# Finding a crystal with the wanted band gap among crystals that contain phosphorus

We look for a crystal with a band gap of 2.037 eV, give or take 0.100 eV, among 13 crystals that contain phosphorus. The band gap is computed for one candidate after another, with HSE06 in VASP 6.6.1. We took structures that had already been relaxed with r2SCAN.

We already have the mean atomic mass for all candidates, as listed below.

| candidate | structure | mean atomic mass (u) |
|---|---|---|
| Nb2VPO10 | Pm | 30.55 |
| B7P2N5 | I-4m2 | 14.83 |
| Nb2AsP | P1 | 72.93 |
| Al2AsP | Pmn2_1 | 39.96 |
| GaBAsP | R3m | 46.61 |
| ScNiP | half-Heusler | 44.87 |
| Al5As4P | R3m | 46.56 |
| AlB2PN2 | P3m1 | 17.93 |
| Al6SbAs2P3 | Cm | 43.87 |
| Zn4AsPH2O10 | P1 | 29.41 |
| BaCd2AsP | P4mm | 93.61 |
| Na2CuPS4 | I-4 | 33.59 |
| Sn2PN3 | P2_1 | 51.74 |

Earlier results for crystals that contain phosphorus show that those with a higher mean atomic mass mostly have a smaller band gap, which helps choose where to look next. We start with GaBAsP, which gives a band gap of 0.703 eV. Below the target. Zn4AsPH2O10 has a lower mean atomic mass, 29.41 u, and gives 4.779 eV. From a straight line through the last two results, the target lies at a mean atomic mass of about 40.98 u. The best match left is Al2AsP, with 39.96 u, and it gives 2.087 eV. This is the crystal we were looking for, so the search stops here.